Selecting one of the point defects in crystals that contain carbon by change in volume per atom

Which of 9 point defects in crystals that contain carbon has a change in volume per atom of 1.88 %, within 0.09 %? I calculated the change in volume per atom with r2SCAN in VASP, one candidate at a time.

Earlier calculations give the distance to the site's neighbours of all candidates, as listed below.

| candidate | crystal structure | defect | mean distance to neighbours (Å) |
|---|---|---|---|
| HfTiCN | P4mm | 12.5% Zr | 2.2612 |
| Cr2AlC | P6_3/mmc | 12.5% In | 2.7806 |
| Zr2Hf2CN3 | R-3m | Sn-doped, cell of 32 atoms | 2.4109 |
| Hf2Ta3C5 | I4/mmm | 20% O | 2.3005 |
| Hf2Ta3NbC6 | P2/m | Mo-doped, cell of 24 atoms | 2.2658 |
| Ta6NbC7 | Immm | 16.7% Hf | 2.2671 |
| HfTa2C3 | Immm | 6.67% B | 2.2773 |
| LiC | Immm | N-doped, cell of 32 atoms | 1.2238 |
| Hf3CN2 | P2/m | B-doped, cell of 24 atoms | 2.2886 |

I relied on a trend seen in earlier results for point defects in crystals that contain carbon: where the distance to the site's neighbours is larger, the change in volume per atom is mostly larger as well.

I started with N-doped LiC, which gives -1.53 %.

Too low, so I looked for a larger distance to the site's neighbours and took Sn-doped Zr2Hf2CN3 (2.4109 Å). The result is 1.82 %.

I therefore take this crystal as the answer to the search, after two runs in total.